The task is to identify which of 11 crystals that contain tin has a transverse speed of sound of 3.0 km/s within 0.1 km/s. Candidates are calculated one after another with MACE-MPA-0, using MACE.

For each candidate, the mean nearest-neighbour distance has been obtained in earlier calculations. These values are collected in the table below.

| candidate | structure | mean nearest-neighbour distance (Å) |
|---|---|---|
| FeSn2 | P4/mmm | 2.7532 |
| Mg4TiSnO8 | F-43m | 1.9663 |
| Ba3HfSnO7 | I4mm | 2.2626 |
| HfSi2SnO8 | Pm | 1.8724 |
| Si3Sn3N8 | Cc | 1.8157 |
| SrMnSn2 | I4/mmm | 3.0023 |
| La3Sn2N3O4 | Immm | 2.2156 |
| SiGe4Sn | P2_1 | 2.4658 |
| Ni3SnBi | P-6m2 | 2.5244 |
| GeSnS2 | R-3m | 2.7919 |
| Si2GeSn3O12 | P2 | 1.7511 |

Earlier results for crystals that contain tin show that those with a larger mean nearest-neighbour distance mostly have a lower transverse speed of sound. This was used to guide the choice of candidates. Starting with SiGe4Sn, a value of 2.7 km/s is obtained. A crystal with a smaller mean nearest-neighbour distance is required because the result lies below the target. Ba3HfSnO7, with a mean nearest-neighbour distance of 2.2626 Å, is calculated next and gives 3.0 km/s. This is within the tolerance of the target, 3.0 km/s, and this crystal is therefore identified as the one sought. The search ended after two runs.